### Screening crystals of space group R3m by their band gap

Which of these 13 crystals of space group R3m has a band gap of 3.425 eV, within 0.100 eV? The band gap is calculated for one candidate at a time with r2SCAN in VASP.

Earlier calculations give the formation energy for each candidate:

| candidate | formation energy (eV/atom) |
|---|---|
| Zn4HgTe5 | -0.478 |
| SnGeSiC | 0.338 |
| Sc2O3 | -3.742 |
| Ge4SnPb4C | 0.509 |
| ZnAlSbTe | -0.404 |
| Al4SbP3 | -0.555 |
| SnTeS | 0.006 |
| Zn3Be2Se4S | -0.859 |
| CsKGe2I6 | -1.024 |
| HfTiCN | -1.570 |
| GeC | 0.312 |
| MgSnSb2 | -0.161 |
| Si5Ge2SnC2 | 0.468 |

For crystals of space group R3m, the formation energy and the band gap have mostly moved in opposite directions in earlier results. So we pick candidates with that in mind.

1. The search opens with Zn4HgTe5, whose band gap is 0.863 eV.
2. Since the result is too low, we turn to HfTiCN, which has a lower formation energy (-1.570 eV/atom). It gives 0.000 eV.
3. This time the formation energy misled, and the result for HfTiCN moved away from the target. The search goes on. Since the result is too low, we turn to Sc2O3, which has a lower formation energy (-3.742 eV/atom). It gives 3.438 eV.

This is the one. No further candidates are needed.